Search over pressure for the mean nearest-neighbour distance of CdPbS2 (P3m1)

Goal: find the pressure at which the mean nearest-neighbour distance of CdPbS2 (P3m1) reaches 2.5924 Å, within 0.0030 Å. Calculated with PET-OMat-S in UPET. We can compute at 0, 1, 2, 3 and 4 GPa and at no other settings.

First calculation at 0 GPa gives 2.6451 Å.
So far the value is too high. We know that pressure usually brings the atoms closer together. That points to 1 GPa, which gives 2.6250 Å.
From a straight line through the last two results: about 2.6 GPa. Nearest setting, 3 GPa, gives 2.5904 Å.
The result is within the tolerance. The search is finished after three runs.